Here the goal is a mean nearest-neighbour distance of 2.418 Å for TiCoSi (P-62m), within 0.001 Å, and the setting to vary is strain along [1-100] under uniaxial stress. All runs use MACE-MPA-0 in MACE. Keep in mind that calculations could only be done for -3, -2, -1 and 0 %.

First try: -1 %, which gives 2.412 Å. So far the result is too low, and stretching a crystal usually moves its atoms apart. That points to 0 %, and running it gave 2.418 Å. That matches 2.418 Å within tolerance, so the search is done.